**Tuning the band gap of ZnTe (wurtzite) by pressure**

Using VASP with G0W0@PBE, we searched for the pressure that brought the band gap of ZnTe (wurtzite) to 2.514 eV, within a tolerance of 0.010 eV. The geometries were taken from an earlier relaxation with PBEsol. Only the settings 0, 2, 4 and 6 GPa were available for the calculations.

The search began at 0 GPa, which gave 2.285 eV. An extreme setting was used first, and its result was too low. This left settings on one side only. Of these, 4 GPa was calculated next, with a result of 2.508 eV. The target of 2.514 eV was thus met within the tolerance, and no further runs were made.